## Search for a target density among crystals of space group Pnma

The target was a density of 1.5 g/cm³, within 0.2 g/cm³, and the candidates were 11 crystals of space group Pnma. I calculated them one at a time with PBE in VASP. The table below gives the known mean atomic mass of each candidate.

| candidate | mean atomic mass (u) |
|---|---|
| Li2HClO | 13 |
| LiMnPO4 | 22 |
| YF3 | 36 |
| NaSbO3 | 39 |
| LaSi | 83 |
| ZrPbS3 | 79 |
| LiVAsO5 | 27 |
| Ba2Pb | 161 |
| CoRhAs | 79 |
| NbGe2 | 79 |
| ZrTe | 109 |

Earlier results for crystals of space group Pnma showed that those with a higher mean atomic mass mostly had a higher density, so I used that to guide the choice.

My first pick was Ba2Pb, with a result of 5.8 g/cm³.

The result was above the target, so the next candidate needed a lower mean atomic mass. I chose ZrPbS3 (79 u), which gave 5.2 g/cm³.

That was too high, so I took a crystal with a lower mean atomic mass next: Li2HClO, with a mean atomic mass of 13 u. It gave 1.5 g/cm³.

That was within the tolerance of the target, so this crystal was the one I was looking for.